At what pressure is the change in volume per atom of CdPb4Te5 (C2/m) equal to −7.67 %, within 0.30 %? We settle this with PBEsol calculations in VASP 6.6.1. Keep in mind that the runs are limited to 1.5, 3, 4.5 and 6 GPa.

A first run at 6 GPa comes out at −9.69 %. We started at the edge of the range and landed too low. From here the search can only go one way, so we try 4.5 GPa. This gives −7.71 %. This is within the tolerance, and no further runs are needed.